Screening of crystals of space group P3m1 by density of states near the Fermi level

Among 11 crystals of space group P3m1, a crystal with a density of states near the Fermi level within 0.030 states/eV per atom of 0.181 states/eV per atom is sought. Each candidate is calculated in turn with revPBE, using SIESTA 5.4.2.

The following table gives each candidate with its mean nearest-neighbour distance, taken from earlier calculations.

```
candidate  mean nearest-neighbour distance (Å)
Al3NiAg                                   2.51
Si2GeSn                                   2.52
InAgAu2Sn                                 2.85
InBP2                                     2.16
TaNbN2                                    1.99
GaBSb2                                    2.44
Cd3SiS                                    2.79
GeSnPb2                                   2.88
Zr2GeSn                                   2.87
CuAgIrRu                                  2.67
Al3NiPt                                   2.50
```

Among crystals of space group P3m1, a larger mean nearest-neighbour distance has mostly gone with a higher density of states near the Fermi level in earlier results, and the search uses this as a guide. The search begins with GaBSb2. Its density of states near the Fermi level is 0.068 states/eV per atom. The value is too low, so we turn to Al3NiAg, whose mean nearest-neighbour distance is larger at 2.51 Å. Its result is 0.200 states/eV per atom. This crystal meets the target of 0.181 states/eV per atom within the tolerance, and the search stops.